This section follows a search for the pressure that gives Al2CuIr (P4/mmm) a volume per atom of 12.93 Å³, within 0.03 Å³, the volume per atom being calculated with PBEsol in GPAW 26.7.0. It should be kept in mind that the available settings are restricted to 0, 2, 4 and 8 GPa, and no calculation can be performed between or beyond them.

We begin at 0 GPa, where the calculation gives 13.19 Å³. It is known that pressure lowers the volume per atom. With the current value too high, this fixes the side on which the search must continue, and the run with 4 GPa returned 12.92 Å³. The result falls within the tolerance of the target, and the search is complete after two runs.